Locating the biaxial strain in the (0001) plane at which GeC (P6_3mc) attains a given minimum direct gap

At which biaxial strain in the (0001) plane does the minimum direct gap of GeC (P6_3mc) come to 3.44 eV, within 0.05 eV? This was determined from G0W0@PBE calculations performed in VASP 6.6.1. The geometries were taken from earlier relaxations performed with r2SCAN. Runs are available at -2, -1, 0, +1 and +2 % and at no other settings.

We began at 0 %, which yielded 4.09 eV.

With the value too high and only one run available, the direction was uncertain, so a second calculation was carried out at +1 %. It gave 3.78 eV.

From a linear estimate through the last two runs, the target should be reached at roughly +2.1 %. At +2 %, the closest accessible setting, the value was 3.42 eV.

The result is within the tolerance, and no further runs were needed. In total the search took three runs.

A complete record of these runs, given in the order in which they were performed, appears in the table below.

<table>
<tr><th>strain (%)</th><th>minimum direct gap (eV)</th></tr>
<tr><td>0</td><td>4.09</td></tr>
<tr><td>1</td><td>3.78</td></tr>
<tr><td>2</td><td>3.42</td></tr>
</table>